### Searching crystals that contain tin for a chosen band gap

Candidates are calculated one after another until one has a band gap of 0.90 eV, within 0.10 eV. The pool holds 11 crystals that contain tin. The method is PBEsol in GPAW. Relaxation of the structures was done separately, with PBE. For each candidate, the mean atomic mass is known in advance:

```
candidate                  mean atomic mass (u)
Si4SnC5 (Cm)                              29.11
GaInSn2O6 (R3)                            51.80
CoNiCu4Sn2 (C2/m)                         76.15
HfCd2SnO6 (R3)                            61.80
SnSiO4 (P6_3)                             35.13
Zr3Sn2Pb5O15 (R3m)                        71.48
SrSnO3 (cubic perovskite)                 50.87
InAuSn2 (P-3m1)                          137.30
GeSn2C (P3m1)                             80.52
Si7Ge3Sn3C (Cm)                           55.90
LiInSnSb2 (P-4m2)                         96.80
```

This search draws on earlier results for crystals that contain tin. In those, the band gap was mostly smaller when the mean atomic mass was higher. The next candidate is chosen accordingly. First, GeSn2C is calculated. It gives 0.00 eV. This is below the target. The next candidate should have a lower mean atomic mass. The choice is Si7Ge3Sn3C (55.90 u), which gives 0.00 eV. The target is higher. Hence Si4SnC5 is tried, whose mean atomic mass is lower at 29.11 u. Its value is 0.95 eV. The crystal matches the target within the tolerance. No further candidates are needed.